The question was which of these 12 films with (010) faces reaches an electron affinity of 4.1 eV, give or take 0.1 eV. I worked through them one by one with r2SCAN in GPAW. All structures had been relaxed with PBEsol first, and I used them as they were. From earlier calculations, the band gap of each candidate is already known:

```
candidate         crystal structure                    film  band gap (eV)
Al2GaP3(010)                   Imm2                  17.4 Å           1.46
Al2Ga3AsP4(010)                  Cm                   3.9 Å           2.23
Ge5Sn(010)                     Imm2        18.5 Å, H-capped           0.39
KInI2(010)                        –  12 Å, K at the surface           1.57
AlGa2As2P(010)                 Imm2                   5.9 Å           0.60
Cu2SnS3(010)                     Cc                  11.4 Å           0.27
Ga3AlN4(010)                     Cm                   4.7 Å           1.92
Zn2Cd2TeSe3(010)                 Cm                   6.3 Å           2.26
GeSnO4(010)                    Cmmm                  13.1 Å           1.43
Al2GaIn2P5(010)                  Cm                   7.9 Å           1.68
AlGa2As3(010)                  Imm2                  18.1 Å           1.18
LiC(010)                       Immm                  21.7 Å           3.05
```

For films with (010) faces, previous results suggest that a larger band gap tends to mean a smaller electron affinity, and I picked candidates accordingly.

1. The first crystal I calculated was Ga3AlN4(010), which gave 3.8 eV.
2. That was too low. I tried Al2GaIn2P5(010) next, with a band gap of 1.68 eV, which is smaller, and found 4.1 eV.

That makes this the crystal I was after, matching 4.1 eV closely enough.